Tuning the minimum direct gap of Al2CS (R3m) by biaxial strain in the (0001) plane

The aim is to find the biaxial strain in the (0001) plane at which the minimum direct gap of Al2CS (R3m) reaches 1.778 eV, within 0.007 eV. This is determined from PBE calculations in VASP 6.6.1. The available settings are limited to -3, -2, -1 and 0 %.

The initial run is at 0 %. It gives 1.822 eV. The first run used the setting at one end of the range. Its value was too high. Only settings on one side are left, so -1 % is next. It gives 1.782 eV. This is within the tolerance, and the search ends here.